The question addressed here is at which biaxial strain in the (010) plane the strain normal to the plane of TaNbIn2O8 (P2) reaches −1.42 %, within 0.20 %, and calculations with the unnamed plane-wave code at the PBEsol level are used to answer it. It should be kept in mind that the available settings are limited to -1.5, -0.75, +0.75 and +1.5 %.

The first run, at −1.5 %, gives 1.65 %. The result so far was too high, and since a crystal that is stretched in a plane usually gets thinner across it, the next run used −0.75 %, which gave 0.81 %. Drawing a straight line through the last two points suggests roughly +1.24 %, so the run is made at the nearest setting, +1.5 %, which yields −1.53 %. The result is therefore close enough to the target, and the search concluded after three runs.